The task is to find the strain along [001] under uniaxial stress at which In4Ag3 (I4/mmm) has a mean nearest-neighbour distance of 2.972 Å, to within 0.001 Å. I use PBEsol in VASP for the runs. The workflow only runs at a fixed set of settings, so I can choose among -1.5, -0.75, 0, +0.75 and +1.5 % and no other values.

Starting at 0 %, I get 2.976 Å.

So far the result has been too high. Stretching a crystal usually moves its atoms apart, which is why I chose −1.5 % for the next run. The result was 2.972 Å.

This result is close enough to the target of 2.972 Å, and I end the search after two runs.